Target density for Ti3Ir3Si2Ge (P-6) and the biaxial strain in the (0001) plane that yields it

Question: at which biaxial strain in the (0001) plane does the density of Ti3Ir3Si2Ge (P-6) reach 10.69 g/cm³, within 0.02 g/cm³? Calculations with PBEsol in VASP 6.6.1 answer it. Runs are available only at -2, -1, 0, +1 and +2 %.

Run 1 at 0 % gives 10.81 g/cm³. The value is too high, and stretching a crystal usually lowers its density. So +2 % comes next. It gives 10.58 g/cm³.

A straight line through the two latest runs meets the target at about +1.0 %. At +1 %, the nearest setting, the run gives 10.70 g/cm³. This meets the target of 10.69 g/cm³. No further runs.